Exercise: at which strain along [11-20] under uniaxial stress does the volume per atom of AlBAsN (P-6m2) reach 14.96 Å³, within 0.01 Å³? We answer this with calculations using PET-OMat-S+D3(BJ) in UPET. Calculations are available only at -2, -1, 0, +1 and +2 %.

Start with -1 %. The calculation returns 14.81 Å³. The value so far is too low. We know that stretching a crystal usually gives it more volume. So the next setting is 0 %, on the side this points to. It gives 14.87 Å³. The value moved toward the target but did not reach it. So we continue to +1 %. It gives 14.92 Å³. By a linear estimate, the target is reached at about +1.8 %. We take +2 %, the nearest setting. The run gives 14.96 Å³. This meets the target of 14.96 Å³ within the tolerance. The search took four runs.